We searched for the biaxial strain in its plane that brings the ionisation energy of Ge2SeS (single layer) to 4.90 eV within 0.01 eV, using rev-vdW-DF2 in VASP 6.6.1. We can run at 0, +0.5, +1 and +2 % and at no other setting.

At 0 %, the starting value is 4.75 eV.

Since the first run was already at an end of the range and came out too low, all remaining settings lie on one side. +1 % is next and gives 4.90 eV.

The target, 4.90 eV, is met within tolerance, and the search ends.